This section seeks, among 12 crystals that contain sodium, a crystal whose density equals 5.915 g/cm³ to within 0.100 g/cm³, with each candidate calculated in turn using PBE as implemented in the unnamed code.

Each candidate's mean atomic mass is available beforehand and is given in the following table.

```json
[
  {"candidate": "Na3CuI4", "structure": "R-3m", "mean atomic mass (u)": 80.01},
  {"candidate": "KNaPb7", "structure": "P3m1", "mean atomic mass (u)": 168.05},
  {"candidate": "NaNdO2", "structure": "I4_1/amd", "mean atomic mass (u)": 49.81},
  {"candidate": "Na12In2CuAgO8", "structure": "Amm2", "mean atomic mass (u)": 33.54},
  {"candidate": "NaNbO3", "structure": "R3m", "mean atomic mass (u)": 32.78},
  {"candidate": "NaW2S4", "structure": "P2/m", "mean atomic mass (u)": 74.13},
  {"candidate": "NaYZr2O6", "structure": "Fm-3m", "mean atomic mass (u)": 39.03},
  {"candidate": "Na2GeO3", "structure": "Cmc2_1", "mean atomic mass (u)": 27.77},
  {"candidate": "NaLiMgMn3O8", "structure": "R3m", "mean atomic mass (u)": 24.79},
  {"candidate": "NaY2ScS4", "structure": "C2/m", "mean atomic mass (u)": 46.75},
  {"candidate": "NaFeAsO4", "structure": "Pnma", "mean atomic mass (u)": 31.11},
  {"candidate": "Ba2NaTa3O10", "structure": "P4/mmm", "mean atomic mass (u)": 62.53}
]
```

The choice of candidates is guided by earlier results for crystals that contain sodium, in which the density is mostly higher where the mean atomic mass is higher. For the first candidate, Ba2NaTa3O10, the result is 6.686 g/cm³. With the value too high, the next choice is NaYZr2O6, which has a lower mean atomic mass of 39.03 u and gives 4.643 g/cm³. The last two results, joined by a straight line, point to a mean atomic mass of about 53.66 u. The search therefore continues with NaNdO2, whose mean atomic mass of 49.81 u is the closest among those left, and obtains 5.341 g/cm³. After three runs, the search ends without a match. Taken together with the rule that guided the selection, the results so far place the wanted crystal at a mean atomic mass between 49.81 u and 62.53 u, yet none of the candidates still untried falls within that interval. The closest result obtained was that of NaNdO2, at 5.341 g/cm³.